Finding the isotropic strain that gives BN (zinc blende) a chosen minimum direct gap

The question here is at which isotropic strain the minimum direct gap of BN (zinc blende) reaches 9.03 eV, within 0.03 eV. We answer it with PBEsol calculations in the unnamed plane-wave code. The available settings are limited to -3, -2.5, -2, -1.5, -1, -0.5, 0, +0.5, +1.5, +2.5 and +3 %.

We start at +1.5 % and get 8.60 eV. The result falls short of the target, but one point alone gives no direction. A second run at +0.5 % yields 8.74 eV.

The last two runs, joined by a straight line, put the target at roughly -1.57 %. At -1.5 %, the closest setting to that, the result is 9.02 eV. This is close enough to the target, and no further runs are needed.